### Searching crystals that contain caesium for a target minimum direct gap

Aim of this experiment: find, among 11 crystals that contain caesium, one with a minimum direct gap of 2.456 eV (tolerance 0.090 eV). Method: LDA in CP2K 2026.2, one candidate after the other. The calculations used structures that had first been relaxed with PBEsol. Each candidate is listed below with its mean atomic mass, which is known in advance.

<table>
<tr><th>candidate</th><th>mean atomic mass (u)</th></tr>
<tr><td>Cs2S3 (Cmc2_1)</td><td>72</td></tr>
<tr><td>Cs3As5O9 (P31m)</td><td>54</td></tr>
<tr><td>CsGeBr3 (R3m)</td><td>89</td></tr>
<tr><td>Cs2AgSbCl6 (Fm-3m)</td><td>71</td></tr>
<tr><td>CsBrF (I4/mmm)</td><td>77</td></tr>
<tr><td>Cs2SnCl6 (Fm-3m)</td><td>66</td></tr>
<tr><td>CsRb3Se6 (Cm)</td><td>86</td></tr>
<tr><td>Cs2Tl2I3Cl3 (R3m)</td><td>116</td></tr>
<tr><td>Cs2SnF6 (P-3m1)</td><td>55</td></tr>
<tr><td>CsI3 (Pnma)</td><td>128</td></tr>
<tr><td>Cs2InAgF6 (Fm-3m)</td><td>60</td></tr>
</table>

For crystals that contain caesium, earlier results indicate that the minimum direct gap is mostly smaller when the mean atomic mass is higher. The next candidate is chosen with this in mind. We begin with Cs3As5O9. Result: 2.993 eV. Too high. The next candidate should have a higher mean atomic mass, so we take Cs2SnCl6, whose mean atomic mass is 66 u. Result: 2.388 eV. This value matches the target of 2.456 eV, so the crystal is the one sought, and we stop here.